Finding the biaxial strain in the (10-10) plane that gives GaN (wurtzite) its target band gap

This memo tracks a search: for GaN (wurtzite), what biaxial strain in the (10-10) plane brings the band gap to 3.124 eV within 0.030 eV? Each run uses DD-r2SCANH in VASP 6.6.1. Before these calculations, the structures were relaxed with a different method, r2SCAN. The choice is restricted to the settings we can actually run, which are -2, -1, 0, +1 and +2 %.

We start at 0 % and get 3.540 eV. Too high so far. One run is not enough to know which way to go, so a second one at −2 % follows, giving 3.728 eV. That was the wrong direction, so the following run is at +2 % instead. It gives 3.134 eV. Good enough: it is inside the tolerance band around 3.124 eV, so no further runs are needed.

The table below lists every run from this memo in the order it was carried out.

| strain (%) | band gap (eV) |
|---|---|
| 0 | 3.540 |
| −2 | 3.728 |
| 2 | 3.134 |